The aim is to find the pressure at which InAg3 (Cu3Au type) has a Debye temperature of 219.6 K within 2.0 K, using PET-OMAD-S calculations in UPET 0.3.1. Runs are available only at 0, 2.5, 5 and 7.5 GPa.

A first calculation at 5 GPa yields 209.7 K. Below target. A second point at 7.5 GPa is needed to see the direction and gives 220.2 K. The value falls inside the tolerance, and the search ends here. Between the runs, the interpolated setting for exactly 219.6 K is about 7.36 GPa.